To find a crystal among 9 films that contain oxygen with an ionisation energy of 6.36 eV to within 0.06 eV, sequential vdW-DF-C09 calculations were carried out in SIESTA. Structural relaxation had been performed beforehand with PBEsol.

The band gap of each candidate, known from earlier calculations, is listed below.

```
candidate       crystal structure    film  band gap (eV)
AlInCu2O4(010)               C2/m   6.1 Å          0.534
SrHfO3(100)                I4/mcm   8.6 Å          3.765
Ta2O5(010)                   Pmmn   6.5 Å          1.769
LiIO3(10-10)                 P6_3  18.7 Å          3.331
LiHC2O2(010)                  P-1   9.4 Å          2.939
GaInO3(0001)                  R-3  18.8 Å          1.677
Mg3ZnO4(11-20)               R-3m   7.5 Å          1.388
MgZn3O4(11-20)               P3m1   6.5 Å          1.956
Al2O3(0001)                  R-3c  13.0 Å          5.008
```

For films that contain oxygen, earlier results indicated that the ionisation energy was mostly higher when the band gap was larger. The choice of candidates followed this trend. The calculation for LiHC2O2(010), the first candidate, yielded 6.21 eV. To raise the result, we selected LiIO3(10-10), whose band gap of 3.331 eV was larger, and obtained 6.34 eV. The target was met by LiIO3(10-10), at 6.34 eV, after two runs.